**Finding the biaxial strain in the (0001) plane that gives NbWSe3S (P3m1) a desired density**

This section seeks the biaxial strain in the (0001) plane at which NbWSe3S (P3m1) attains a density of 7.49 g/cm³, to within 0.02 g/cm³, using PBE+D3(BJ) as implemented in GPAW 26.7.0. Calculations are available only at 0, +1, +2 and +3 %, so the answer can be given only in terms of these settings.

A first calculation at 0 % gives a value of 7.63 g/cm³.

The present value is too high. Given that stretching a crystal usually lowers its density, the appropriate step is towards +1 %, and the run at that setting returned 7.50 g/cm³. This lies within the tolerance of the target, and the search therefore ends here.